At which biaxial strain in the (0001) plane does the volume per atom of Co5Cu3 (R-3m) reach 11.70 Å³, within 0.02 Å³? Calculations with EAM in LAMMPS are used to answer this. Calculations are available at 0, +0.75, +1.5 and +2.25 % and at no other settings.

The search opens with a run at 0 %, which gives 11.36 Å³. The value so far is too low. Since stretching a crystal usually gives it more volume, the next setting is +0.75 %, which gives 11.47 Å³. According to a straight line through the two most recent results, the target lies at about +2.32 %. Since the nearest setting available is +2.25 %, the next run is made there and gives 11.71 Å³. That is close enough to the target of 11.70 Å³, so no further run is needed.